This search looks for the biaxial strain in the (001) plane that brings the band gap of GaAlN2 (P-4m2) to 3.477 eV, with a tolerance of 0.009 eV, using r2SCAN+D3(BJ) calculations run in the unnamed plane-wave code. Only the settings -2, -1, 0, +1 and +2 % were available for the runs.

The first run, at 0 %, gives 3.439 eV. Because the value lies below the target and the direction is not yet known, we add a run at +1 %. It yields 3.395 eV.

Based on a linear estimate through the last two runs, the target should lie at about -0.9 %. At -1 %, the nearest available setting, the result is 3.482 eV. Since this matches the target of 3.477 eV within the tolerance, no further runs are needed.

The table below lists all runs described above, in the order in which they were made.

| strain (%) | band gap (eV) |
|---|---|
| 0 | 3.439 |
| 1 | 3.395 |
| -1 | 3.482 |